The question is simple to state: what biaxial strain in the (0001) plane gives Mg2ZnO3 (P-3m1) a band gap of 3.39 eV, to within 0.02 eV? Calculations with WC in FLEUR MaX-R8.1 provide the answer. For the structures themselves I relied on a prior relaxation with LDA. For this question, I am limited to -2, -1, 0, +1 and +2 %.

At 0 % the calculation gives 3.33 eV. The value so far is too low, but I do not yet know which way to go. A second run at +1 % gives 3.25 eV. The linear estimate from the last two runs puts the target at about -0.8 %. The nearest setting I can use is -1 %, and there I get 3.40 eV. That is close enough to the target of 3.39 eV, and I stop after three runs.